Finding a crystal with a chosen effective hole mass among crystals that contain silver

We search 13 crystals that contain silver for an effective hole mass of 0.28 mₑ, allowing 0.05 mₑ either way. One candidate at a time, the effective hole mass is calculated with r2SCAN in VASP. The table below gives the band gap for each candidate, taken from earlier calculations.

```
candidate      structure  band gap (eV)
GaAgHg2S4         Pmn2_1          0.604
CsRbAgSbCl6        F-43m          1.593
Ag2SO4              Fddd          1.651
Cs2AgBiI5Br         I4mm          1.162
Mn2GaAgSe4         I-42m          0.859
Cs2AgBiCl6         Fm-3m          2.176
Rb2YAgCl6          Fm-3m          4.251
La3AgSiS7           P6_3          2.263
Sc3AgAs2Te2        P-4m2          1.115
MgCuAgSiS4           I-4          1.939
TaAgO3              R-3c          2.236
AgI          zinc blende          1.791
K2AgSbS4            Fddd          1.944
```

We can use what earlier results tell us about crystals that contain silver. In these, the ones with a larger band gap mostly also have a larger effective hole mass, and this steers the search.

We begin with K2AgSbS4, which gives 1.58 mₑ. The result is above the target. We therefore move to a smaller band gap and try GaAgHg2S4 (0.604 eV), which gives 0.27 mₑ. This is the crystal that meets the target, found after two runs.